## Searching crystals that contain scandium for a wanted band gap

The task: among 9 crystals that contain scandium, find a crystal with a band gap of 1.618 eV, within 0.100 eV. SIESTA with vdW-DF2 calculates one candidate after another. The crystal structures come from an earlier relaxation with r2SCAN.

We start from the mean atomic mass of each candidate, which the table gives:

```
candidate    structure  mean atomic mass (u)
Sc2Ir           I4/mcm                    94
Sc2FeGe2Sn4     I4/mmm                    85
ScAl2GaO6        P-3m1                    26
Sc2TaNbO8           P2                    41
ScNbO4           P-4m2                    34
Sc2TaBiO8          I-4                    51
La2ScAlO6       P4/mmm                    45
Sc2Zn4FeGe2     I4/mmm                    61
LuSc2AlO6        P-6m2                    39
```

Earlier results for crystals that contain scandium guide the search. In these crystals, the band gap is mostly smaller when the mean atomic mass is higher.

Starting with ScAl2GaO6, we find a band gap of 3.551 eV. This is too high, so the next candidate has a higher mean atomic mass: Sc2TaBiO8, with 51 u. It gives 1.669 eV. This crystal is therefore the one the search looks for.